Using MACE-MPA-0 in MACE, we look for the biaxial strain in the (001) plane that brings the volume per atom of AgW4 (Fmmm) to 16.34 Å³, allowing a tolerance of 0.04 Å³. Calculations are available only at the following settings: -1.2, 0, +1.2 and +2.4 %.

Starting at 0 %, the result is 16.27 Å³.
The current value is too low, and the physics offers a clear guide here: stretching a crystal usually gives it more volume. Following this, the search turns to +1.2 %, where the value is 16.45 Å³.
It is not possible to reach 16.34 Å³ within the tolerance with the available settings. The two neighbouring settings 0 % and +1.2 % give results on either side of it, the closer being 0 % at 16.27 Å³. Taking a straight line between them, the target would correspond to about +0.5 %.